At which number of layers does the minimum direct gap of GeSe (Pnma) reach 0.91 eV, within 0.01 eV? We answer this with rev-vdW-DF2 calculations in Quantum ESPRESSO. The accessible settings are restricted to 1, 2, 3 and 4 layers.

The first run, at 4 layers, gives 0.88 eV. The first run used a setting at one end of the available range and gave a value below the target, so only settings on one side remain. The next run, at 2 layers, gives 1.00 eV. As the target falls between the values at 2 layers and 4 layers, we try 3 layers, which gives 0.91 eV. The search is complete after three runs, since this value matches the target within the tolerance.